## Finding the biaxial strain in its plane that gives CdCl2 (single layer) a chosen minimum direct gap

We look for the biaxial strain in its plane at which CdCl2 (single layer) has a minimum direct gap of 4.704 eV, within 0.008 eV, using LAK in VASP. Keep in mind that runs can be done only at -0.8, 0, +0.8 and +1.6 %.

We start at 0 % and obtain 4.756 eV. This is too high, and one run does not tell us which way to go. A second run at +0.8 % gives 4.721 eV.

Still short of the target, so we move on to +1.6 %, which gives 4.680 eV. There is no setting that works here. The target of 4.704 eV falls between the results for +0.8 % and +1.6 %, two neighbouring settings, and both miss it by more than the tolerance. +0.8 % is nearer, at 4.721 eV. A straight-line estimate gives about +1.13 %.